# Adjusting share of Si replaced by Sn to reach a specified volume per atom in SiC (wurtzite)

Target: a volume per atom of 12.16 Å³ (tolerance 0.30 Å³) for SiC (wurtzite), to be reached by adjusting the share of Si replaced by Sn. Method SevenNet-l3i5, code SevenNet. Only the settings 0, 33.3, 50, 83.3 and 100 % are available for runs.

Run 1, at 83.3 %: 15.08 Å³. This is above the target. One run does not show which way to go, so a second run is made at 33.3 %. It gives 12.11 Å³. That meets the target of 12.16 Å³. Search complete.